Here's the question. At what strain along [010] under uniaxial stress does the mean nearest-neighbour distance of Al4SbAsP2 (Cm) reach 2.4379 Å, within 0.0004 Å? We answer it with PBE calculations in VASP. Runs are possible at -3, -1.5, 0, +1.5 and +3 %. That's the full list.

Start with -3 %. It comes out at 2.4260 Å. Our value is too low. Because stretching a crystal usually moves its atoms apart, the next step is -1.5 %. It gives 2.4311 Å. A linear estimate from the last two runs says about +0.5 %. Closest available is 0 %. It gives 2.4359 Å. That step went the right way, but not far enough. So we go further, to +3 %. We get 2.4387 Å. Put a straight line through those two points. The target sits at roughly +2.1 %. We run +1.5 %, the nearest setting, and get 2.4378 Å. That is close enough to 2.4379 Å. The search is done after five runs.